The aim of this part of the work was to locate the biaxial strain in the (001) plane for which the Sommerfeld coefficient of CaCoNiGe2 (I-4m2) equals 2.943 mJ/(K²·mol of atoms) within a tolerance of 0.030 mJ/(K²·mol of atoms). The calculations were carried out with PBEsol+DMFT in w2dynamics. Structural relaxation had been carried out separately with PBEsol before the properties were computed. The calculations assume a paramagnet at 600 K. Since runs are possible only at -3, -2, -1 and 0 %, the answer is restricted to these values.

At −3 %, the initial run gives 2.419 mJ/(K²·mol of atoms). The opening run used an extreme setting and fell short of the target. This left settings on only one side to test, so −2 % was tried next and yielded 2.596 mJ/(K²·mol of atoms). From a linear estimate through the previous two runs, the target should lie at about 0.0 %. The closest setting that can be used is 0 %, and it gives 2.939 mJ/(K²·mol of atoms). The result is thus within the tolerance, and the search concluded after three runs in total.

The following table reports each of these runs in turn, following the order in which they were performed.

```
strain (%)  Sommerfeld coefficient γ (mJ/(K²·mol of atoms))
−3                                                    2.419
−2                                                    2.596
0                                                     2.939
```